At which biaxial strain in the (010) plane does the minimum direct gap of Li2PNO2 (Cmc2_1) equal 6.56 eV, within 0.02 eV? The question is answered by r2SCAN calculations in the unnamed code. Results may be obtained at 0, +1, +2 and +3 %, but not at intermediate or other settings.

The search begins at +3 %, where the result is 6.20 eV. The value from the first run was too low, and that run already used an extreme setting. So the search can only go one way. +2 % comes next and gives 6.33 eV. The straight line through the two most recent points crosses the target at about +0.2 %. A run at 0 %, the nearest available setting, gives 6.57 eV. This meets the target: at 0 % the value is 6.57 eV, after three runs.